At which biaxial strain in the (001) plane does the volume per atom of MnNi5Pt6 (P4/mmm) reach 13.254 Å³, within 0.020 Å³? We answer this with PET-OMat-S calculations in UPET. Only the settings -1, 0, +1 and +2 % are available for runs.

The first run, at +1 %, gives 13.359 Å³. The value so far is too high. Since stretching a crystal usually gives it more volume, the next run uses 0 %. It gives 13.256 Å³. This falls within the tolerance. The search is complete after two runs.